Search over 11 crystals of space group R-3 for a volume per atom of 12.2 Å³ within 0.3 Å³. Method: HSE06 in the unnamed code, one candidate per run.

Candidates with their known mean atomic mass:

| candidate | mean atomic mass (u) |
|---|---|
| Y2CdSiO6 | 41.43 |
| CaLa2MnO6 | 46.88 |
| Sc6TeO12 | 31.02 |
| La2InFeO6 | 54.45 |
| In2CdSiO6 | 46.61 |
| Ni5AuSn6 | 100.22 |
| MgTiO3 | 24.03 |
| CoPtCl6 | 58.34 |
| PdPt3Se8 | 110.29 |
| MgZrO3 | 32.71 |
| La2CdSiO6 | 51.43 |

Among crystals of space group R-3, a higher mean atomic mass has mostly gone with a larger volume per atom in earlier results, and the choice follows this. The first candidate is MgZrO3, with a volume per atom of 11.6 Å³. The result is too low. Y2CdSiO6, with the higher mean atomic mass of 41.43 u, follows and gives 11.6 Å³. Too low, hence In2CdSiO6, with mean atomic mass 46.61 u, which is higher. It gives 11.3 Å³. In2CdSiO6 contradicts the rule of thumb, moving away from the target. The mean atomic mass is not all that counts, and the search goes on. Since the value falls short of the target, the next candidate should have a higher mean atomic mass. This is La2InFeO6, at 54.45 u, which yields 13.1 Å³. A straight line through the last two results puts the target at a mean atomic mass of about 50.53 u. Nearest among those left is La2CdSiO6 (51.43 u), which gives 12.3 Å³. The result meets 12.2 Å³ within the tolerance, and this crystal is the one looked for.